The aim is to find the pressure that brings the volume per atom of AlGaIn2O6 (P-6m2) to 11.40 Å³, to within 0.03 Å³. Calculations use PBE in Quantum ESPRESSO 7.5. The available settings are 0, 3, 6 and 9 GPa, and runs are limited to these.

First, at 0 GPa: 11.58 Å³.

Next comes 3 GPa, chosen because pressure lowers the volume per atom and the value so far is too high. This run gives 11.39 Å³.

That is close enough to the target of 11.40 Å³, and the search stops here.